### Target volume per atom for GaInCuAgSe4 (I-4): search over biaxial strain in the (100) plane

At which biaxial strain in the (100) plane does the volume per atom of GaInCuAgSe4 (I-4) reach 25.740 Å³, within 0.020 Å³? Calculations with PET-OMat-S in UPET answer this. Runs are possible only at 0, +1, +2 and +3 %.

At 0 %, the first calculation gives 25.564 Å³. The current value is too low. Since stretching a crystal usually gives it more volume, the next run uses +1 %, which gives 25.738 Å³. This is within the tolerance, so the search ends.